Using PBEsol in VASP, we calculate the ionisation energy of 10 films with (010) faces in sequence until one reaches 5.006 eV within 0.080 eV.

Below, each candidate is given with its mean nearest-neighbour distance from prior calculations.

```
candidate          crystal structure                     film  mean nearest-neighbour distance (Å)
PbCO3(010)                         –    8 Å, O at the surface                                 1.52
Ag2Te(010)                    P2_1/c                    6.6 Å                                 2.71
ZrHfO4(010)                        –   10 Å, O at the surface                                 2.05
NaNO2(010)                      Imm2                    5.4 Å                                 1.52
Bi2Sb2Te3Se3(010)               C2/m                    6.3 Å                                 2.74
BiSbTe2Se(010)                    Cm                    4.2 Å                                 2.71
MgZnO2(010)                     C2/m                    7.5 Å                                 2.04
TaVO5(010)                    P2_1/m                    7.4 Å                                 1.77
K4TeC4S3N4(010)                    –  13 Å, Te at the surface                                 1.73
Al2GaInSb2P2(010)                 Cm                    6.2 Å                                 2.46
```

The choice of the next candidate follows a trend seen in earlier results for films with (010) faces: a larger mean nearest-neighbour distance mostly accompanies a lower ionisation energy.

Starting with NaNO2(010), we obtain an ionisation energy of 6.359 eV.

To lower the result, the search moves to a larger mean nearest-neighbour distance with ZrHfO4(010) (2.05 Å), which gives 7.099 eV.

ZrHfO4(010) departs from the rule of thumb, as its result lies further from the target. Factors beyond mean nearest-neighbour distance play a role. To lower the result, the search moves to a larger mean nearest-neighbour distance with Bi2Sb2Te3Se3(010) (2.74 Å), which gives 4.809 eV.

This is too low, so a crystal with a smaller mean nearest-neighbour distance follows: Ag2Te(010), with 2.71 Å. It gives 4.849 eV.

Too low: the next candidate needs a smaller mean nearest-neighbour distance. Al2GaInSb2P2(010), at 2.46 Å, yields 5.025 eV.

No further candidates need to be examined, since this crystal meets the tolerance.